## Density of KNaTa2O6 (P4/mmm) as a function of biaxial strain in the (110) plane

The task: find the biaxial strain in the (110) plane at which the density of KNaTa2O6 (P4/mmm) comes to 6.94 g/cm³, within 0.02 g/cm³. The runs use PBE in VASP. Each run must use one of the listed settings. These are -2.4, -1.2, 0, +1.2 and +2.4 %.

Run one is at 0 %. It yields 6.73 g/cm³.

We know that stretching a crystal usually lowers its density. The current value is too low. This points to -1.2 % as the next setting. The result is 6.83 g/cm³.

Draw a straight line through the last two results. It hits the target at about -2.5 %. We run the nearest setting, -2.4 %, and get 6.94 g/cm³.

This is within the tolerance. The search ends.

All runs so far appear in the next table. They are given in the order in which they were made.

```
strain (%)	density (g/cm³)
0	6.73
-1.2	6.83
-2.4	6.94
```